**Selecting from point defects in crystals that contain boron by maximum gap near the Fermi level**

This search aimed to find, among 11 point defects in crystals that contain boron, one whose maximum gap near the Fermi level came within 0.1 eV of 4.4 eV. Each candidate was calculated in turn with r2SCAN+rVV10 using the unnamed code. Before the search, the change in volume per atom of every candidate was available from earlier work, and these values were tabulated as follows.

```
candidate  crystal structure                      defect  change in volume (%)
SrSnB2O6                 R-3  In-doped, cell of 40 atoms                 1.149
BP               zinc blende  Cd-doped, cell of 54 atoms                 3.301
Ga3B4P7                I-4m2                    6.67% Ge                -0.124
GaBO3                   R-3c  Zn-doped, cell of 40 atoms                 2.830
B                       R-3m  Be-doped, cell of 48 atoms                 0.887
CuBSe2                 I-42d   S-doped, cell of 32 atoms                -1.118
AlBN2                 Pmc2_1  Pb-doped, cell of 32 atoms                 4.631
BaGeB2O6                 R-3   P-doped, cell of 40 atoms                 3.742
AlInB2P4                Amm2  Si-doped, cell of 32 atoms                -0.787
AlB2PN2                   Cm                     8.33% O                -2.847
BN                  P6_3/mmc                    3.12% Ga                 2.678
```

Previous results for point defects in crystals that contain boron indicated that the change in volume per atom and the maximum gap near the Fermi level mostly rose together, with a larger change in volume per atom usually meaning a larger maximum gap near the Fermi level. This informed the selection.

First, AlB2PN2 with 8.33% O was calculated, with a result of 0.7 eV.

The result was too low. A candidate with a larger change in volume per atom was therefore chosen, BN with 3.12% Ga at 2.678 %, and it gave 4.3 eV.

With this result the crystal being looked for had been found, after two runs.